**Searching among crystals of four elements for a chosen formation energy**

We want a crystal with a formation energy of -3.3629 eV/atom, to within 0.1000 eV/atom, from a list of 13 crystals of four elements. The calculations, with SevenNet-l3i5 in SevenNet, go one candidate at a time. Previous calculations have established the mean nearest-neighbour distance of every candidate. These values are collected in the following table.

```
candidate   structure  mean nearest-neighbour distance (Å)
GaNiCuAg        F-43m                               2.6120
ZrTiS3O          Amm2                               2.2561
BaSrTa2O6       Fm-3m                               2.2198
SrCaHf2O6      P4/mmm                               2.2310
LaHfNO2          Imma                               2.1593
Ti2TaVSi8        C222                               2.5197
Na2Mg2SiSe       Pmm2                               2.7759
LuScTi2O7        C2/m                               1.8978
MgGaHC         P4/mmm                               2.1963
AlCuPbAs2        Pmmm                               2.6460
CdCu2SiO4       P-3m1                               1.9141
Cd5TeSe2S2       Imm2                               2.6356
MgHfTa2O8          C2                               1.9526
```

Among crystals of four elements, a larger mean nearest-neighbour distance has mostly gone together with a higher formation energy in earlier results, and the search makes use of this.

Starting with AlCuPbAs2, we find a formation energy of 0.1531 eV/atom. The result is above the target. Turning to a crystal with a smaller mean nearest-neighbour distance, we pick CdCu2SiO4 (1.9141 Å) and get -0.8441 eV/atom. Too high, so we move to a smaller mean nearest-neighbour distance. The choice is LuScTi2O7, whose mean nearest-neighbour distance is 1.8978 Å, and its result is -3.3455 eV/atom. The target of -3.3629 eV/atom has now been reached closely enough, and this crystal ends the search after three runs.